**Identifying which of the crystals that contain oxygen meets a set degree of spin polarisation near the Fermi level**

Among 15 crystals that contain oxygen, a crystal with a degree of spin polarisation near the Fermi level of 97.2 %, within 4.0 %, was sought. Candidates were calculated one after another using LDA in Quantum ESPRESSO. Before these calculations, the structures had been relaxed with PBE.

The candidates and their known mean atomic mass were as follows.

| candidate | structure | mean atomic mass (u) |
|---|---|---|
| Sr2NbRuO6 | I4/m | 47 |
| CoSbO4 | I-4m2 | 41 |
| YTiAl2O6 | P-3m1 | 29 |
| BaRuO3 | cubic perovskite | 57 |
| CuSO4 | F-43m | 27 |
| Sr2MnPtO6 | P4/mmm | 52 |
| ZrTiNbO6 | P3m1 | 36 |
| La2VRuO6 | P4/mmm | 53 |
| FeNiGe2O6 | R-3 | 36 |
| Sr2NbRuO6 | P4/mmm | 47 |
| BaRu2PbO6 | I-42m | 64 |
| SrRu2PbO6 | I-42m | 59 |
| YTiO3 | P3m1 | 37 |
| Sr2FePtO6 | P4/mmm | 52 |
| VCdSO2 | P4/mmm | 45 |

Earlier results for crystals that contain oxygen showed that those with a higher mean atomic mass mostly had a lower degree of spin polarisation near the Fermi level. This guided the choice of candidates. For the first candidate, BaRu2PbO6, the calculated degree of spin polarisation near the Fermi level was 3.3 %. Since the last result fell short of the target, YTiAl2O6 was tried next, as its mean atomic mass of 29 u was lower. It gave 99.9 %. This crystal met the tolerance, and the search ended with it. In total, two runs were made.